Going through crystals of space group P3m1 that contain phosphorus for one with the wanted volume per atom

This search goes through 11 crystals of space group P3m1 that contain phosphorus looking for a volume per atom of 21.378 Å³ (tolerance 0.300 Å³). Each candidate is calculated on its own, using PET-OMAD-S+D3(BJ) in UPET. The candidates with their known mean atomic mass:

| candidate | mean atomic mass (u) |
|---|---|
| Al2AsP | 40.0 |
| Ga2AsP | 61.3 |
| AlGa2As2P | 57.9 |
| In2SbP | 95.6 |
| In2AsP | 83.9 |
| AlIn2AsP2 | 65.6 |
| AlGa2P3 | 43.2 |
| Al3As2P | 43.6 |
| Al3SbP2 | 44.1 |
| Al3In5P4N4 | 52.2 |
| AlGaPN | 35.4 |

For crystals of space group P3m1 that contain phosphorus, past results show mean atomic mass and volume per atom mostly rising together: a higher mean atomic mass, a larger volume per atom. That steers the search.

1. Starting with AlGaPN: 14.642 Å³.
2. Too low, so we chose AlIn2AsP2, with a higher mean atomic mass of 65.6 u. It gives 23.838 Å³.
3. A straight line through the last two results puts the target at a mean atomic mass of about 57.5 u. Of those left, AlGa2As2P (57.9 u) is closest, and it gives 21.268 Å³.

That matches 21.378 Å³ within the tolerance, so this is our crystal.